Among 13 crystals that contain gallium, we look for one with an effective hole mass of 0.34 mₑ, to within 0.03 mₑ. Calculations use LDA in GPAW, one candidate per run. Before these calculations, the structures were relaxed with PBE. We start from the band gap of each candidate, known from earlier calculations:

```
candidate,structure,band gap (eV)
Ga5InP6,Cm,0.91
Al2Ga2AsP3,Cm,1.10
Ga2CdTe4,I-4,0.87
AlGa5P6,P3m1,1.25
Al5GaAs5P,Pm,1.23
ScAlGaN3,P3m1,1.24
YGa5N6,P3m1,1.59
AlGaInP3,Imm2,1.19
Al2GaIn2P5,Cm,1.30
Ga2TeS2,P1,0.88
GaAlN2,P3m1,2.77
ScAlGa2O6,Cm,2.63
Al2GaAs2P,I-4m2,1.17
```

We choose candidates with one rule in mind: in earlier results for crystals that contain gallium, those with a larger band gap mostly had a larger effective hole mass.

The calculation for ScAlGaN3, our first candidate, gives an effective hole mass of 0.67 mₑ.

The value is above the target. A smaller band gap is therefore sought, and Ga5InP6 (0.91 eV) is calculated next, giving 0.21 mₑ.

A linear estimate based on the last two results gives a band gap of about 1.00 eV. The closest remaining candidate, Al2Ga2AsP3 with 1.10 eV, gives 0.27 mₑ.

Because the result is too low, Al2GaAs2P is calculated next. Its band gap of 1.17 eV is larger, and it yields 0.19 mₑ.

The result for Al2GaAs2P moved away from the target, against the rule of thumb, so the band gap is not all that counts. The search goes on. Because the result is too low, Al5GaAs5P is calculated next. Its band gap of 1.23 eV is larger, and it yields 0.35 mₑ.

The result is close enough to 0.34 mₑ, so we have found the crystal we were after.